# Adjusting pressure to reach a target Fermi velocity for TiMoCN (R3m)

At which pressure does the Fermi velocity of TiMoCN (R3m) equal 5.439 ×10⁵ m/s, within 0.009 ×10⁵ m/s? TPSS calculations in VASP are used to answer this. All structures used here had previously been relaxed with r2SCAN. Runs are available at 0, 3, 6 and 9 GPa and at no intermediate or further settings.

At 0 GPa, the first calculation gives 5.267 ×10⁵ m/s. The first run used a setting at one end of the available range, and the result was too low. Only settings on one side are therefore left, and 3 GPa was run next. It gave 5.328 ×10⁵ m/s. The straight line through the two most recent results crosses the target at about 8.5 GPa. At 9 GPa, the nearest setting available, the result is 5.439 ×10⁵ m/s. This is within the tolerance, so the search ends after three runs.